Suppose we need a crystal with a density of states near the Fermi level of 0.714 states/eV per atom, within 0.020 states/eV per atom, from a set of 16 films with (010) faces that contain platinum. Calculations with PBEsol in VASP are done for one candidate after another. We begin from the mean nearest-neighbour distance of each candidate, known from earlier calculations and shown in the table below.

```
candidate,crystal structure,film,mean nearest-neighbour distance (Å)
YZrPt2(010),Amm2,3.5 Å,2.6404
PtIrSi2(010),P2_1/m,3.5 Å,2.3499
Zr2NiPt(010),Amm2,5.1 Å,2.6374
Pt3TeSe4S(010),Cm,7.6 Å,2.4196
Al3CoNiPt(010),Amm2,4.1 Å,2.4906
TiAl3NiPt(010),Amm2,3.9 Å,2.4995
PtGe(010),Pnma,7.4 Å,2.4606
Pt3Se4S2(010),C2/m,3.7 Å,2.3362
CoPtSi2(010),Pmc2_1,11.8 Å,2.2799
AlNi2Pt2Si3(010),–,"11 Å, Al at the surface",2.3441
Pd5PtGe3(010),Amm2,11.5 Å,2.4741
PdPtSi(010),Amm2,3.7 Å,2.3409
AlIn3Pt2(010),Cmmm,18.8 Å,2.6291
PdPtSiGe(010),P2_1/m,3.6 Å,2.4037
HfPtSi2(010),Pmc2_1,6.8 Å,2.5016
PtSi(010),Pnma,7.2 Å,2.3721
```

Earlier results for films with (010) faces that contain platinum show that those with a larger mean nearest-neighbour distance mostly have a higher density of states near the Fermi level. This guides the choice of the next candidate. Starting with PdPtSiGe(010), we obtain 0.642 states/eV per atom. Since the result is too low, we move to PtGe(010), whose mean nearest-neighbour distance of 2.4606 Å is larger. Its result is 0.406 states/eV per atom. Contrary to the rule of thumb, PtGe(010) takes us further from the target. The mean nearest-neighbour distance alone does not decide the outcome. Being below the target, this points to a larger mean nearest-neighbour distance, so we try YZrPt2(010) at 2.6404 Å. It yields 0.725 states/eV per atom. The result agrees with 0.714 states/eV per atom within the tolerance, so this is the crystal that was sought.